# Band gap across crystals that contain hafnium

Target: a band gap of 1.04 eV, within 0.20 eV. The candidates are 15 crystals that contain hafnium. We run rev-vdW-DF2 calculations in Quantum ESPRESSO, one crystal after another. We did not relax the structures again here. They had already been relaxed with PBEsol.

Each candidate comes with a known mean atomic mass, shown here.

| candidate | structure | mean atomic mass (u) |
|---|---|---|
| Zr2HfWC4 | Cm | 74.1 |
| ZrHfMoSi6 | P2 | 59.4 |
| HfN | NiAs type | 96.2 |
| ScZrHf2N | Cmcm | 101.4 |
| HfO2 | P2_1/c | 70.2 |
| HfSiC2 | P6_3mc | 57.6 |
| Hf3N4 | Fd-3m | 84.5 |
| Ba3ZrHf2O9 | P4/mmm | 66.9 |
| ZrHfO4 | P-4m2 | 55.6 |
| Hf2TiNbN4 | Pmmm | 69.2 |
| ZrHf3O8 | Pmm2 | 62.9 |
| HfTiGe2 | Pmmn | 92.9 |
| Hf6NiSb2 | P-62m | 152.6 |
| Rb2HfCl6 | Fm-3m | 62.5 |
| HfSn5N8 | F-43m | 63.1 |

We pick candidates using earlier results for crystals that contain hafnium. In that group, a higher mean atomic mass mostly means a smaller band gap.

The first candidate is Zr2HfWC4. Its band gap comes out as 0.00 eV. This is too low. So we pick a crystal with a lower mean atomic mass: ZrHfMoSi6, at 59.4 u. It gives 0.00 eV. Too low. We move to a lower mean atomic mass and try ZrHfO4 (55.6 u). The result is 4.30 eV. Since the value is too high, we look for a higher mean atomic mass. HfSiC2 has 57.6 u. It gives 1.00 eV. This crystal meets the target of 1.04 eV within the tolerance. We stop here, after four runs.